For SnBi4Te7 (P-3m1), the question is what biaxial strain in the (0001) plane gives a minimum direct gap of 0.27 eV, within 0.01 eV. Runs at different settings were calculated in CP2K with LDA. Only a fixed set of settings is available for the runs, namely -1.5, -0.75, 0, +0.75 and +1.5 %.

At 0 %, the first calculation gives 0.21 eV. The result lies below the target, but with only one run it is not clear which way to move. A second run at −1.5 % gives 0.27 eV. The result is within the tolerance, so the search is complete after two runs.